The goal was to identify which of 10 crystals of space group Pmm2 has a formation energy of -2.196 eV/atom to within 0.100 eV/atom. For this purpose, the formation energy was calculated with SevenNet-0 in SevenNet 0.13.0, one candidate after another. Earlier calculations provide the mean nearest-neighbour distance for each candidate, and these values are collected in the following table.

```
candidate,mean nearest-neighbour distance (Å)
Mn2NiCuBiSb,2.612
NiPtMo2,2.699
ZrSiGe2O6,1.863
ZrTiSnPbO6,2.031
LaTaSn2O6,2.049
CaS3,2.478
ScTaPb2O6,2.095
ErZrHf2,3.184
HfNbPb2O6,2.153
BaSrHfTiO6,2.132
```

For crystals of space group Pmm2, a larger mean nearest-neighbour distance has mostly been found alongside a higher formation energy in earlier results, which informed the order in which candidates were examined.

The search started with ZrTiSnPbO6, whose formation energy comes out as -2.399 eV/atom. The value falls short of the target, and we therefore selected ScTaPb2O6, whose mean nearest-neighbour distance of 2.095 Å is larger. Its calculation gives -2.397 eV/atom. This is below the target, so we turned to a crystal with a larger mean nearest-neighbour distance, namely HfNbPb2O6 (2.153 Å), which gives -2.264 eV/atom. This candidate is accordingly the crystal in question, which brought the search to an end.